The lattice parameter b of SeC2S2N2 (Pnma) as a function of pressure

We searched for the pressure that brought the lattice parameter b of SeC2S2N2 (Pnma) to 12.38 Å, to within 0.02 Å, using PET-OMat-S+D3(BJ) calculations in UPET. Only a fixed set of settings was available for the simulations: 0, 0.5, 1 and 1.5 GPa.

Starting at 0 GPa, the calculation returned 12.70 Å. With the current value too high, the search drew on a basic fact: pressure usually shortens the lattice parameters. Following it, the next run was made at 0.5 GPa and gave 12.56 Å.

A linear estimate from the last two runs put the target near 1.14 GPa, so the run was made at 1 GPa, the closest setting available. It gave 12.46 Å. The last two runs, joined by a straight line, pointed to roughly 1.40 GPa. At 1.5 GPa, the closest setting on offer, the result was 12.38 Å. This result fell within the tolerance, so no further runs were needed. In all, the search took four runs.